# Density of states near the Fermi level across crystals of space group Pm-3m

Target: a density of states near the Fermi level of 0.194 states/eV per atom, within 0.020 states/eV per atom. The candidates are 11 crystals of space group Pm-3m. We run MS2 calculations in VASP 6.6.1, one crystal after another.

The table below shows the volume per atom for each candidate. These values come from earlier calculations.

<table>
<tr><th>candidate</th><th>volume per atom (Å³)</th></tr>
<tr><td>LaB6</td><td>10.10</td></tr>
<tr><td>Ti3AlB</td><td>15.40</td></tr>
<tr><td>Sc3TlB</td><td>20.51</td></tr>
<tr><td>Ca3GeN</td><td>21.82</td></tr>
<tr><td>Sc3PbB</td><td>20.51</td></tr>
<tr><td>Sc3PbC</td><td>18.88</td></tr>
<tr><td>Ta3MoC4</td><td>10.84</td></tr>
<tr><td>Hf4C3N</td><td>12.04</td></tr>
<tr><td>Zr4C3N</td><td>12.70</td></tr>
<tr><td>Y3GaO</td><td>20.38</td></tr>
<tr><td>Y3AlO</td><td>20.90</td></tr>
</table>

In earlier results for crystals of space group Pm-3m, candidates whose volume per atom is larger mostly have a density of states near the Fermi level that is higher. We rely on this when choosing.

We start with Y3GaO. The result is 0.551 states/eV per atom.

Above target. The next choice is Zr4C3N, with a smaller volume per atom of 12.70 Å³. Its result is 0.193 states/eV per atom.

This crystal matches the target within the tolerance. The search is done.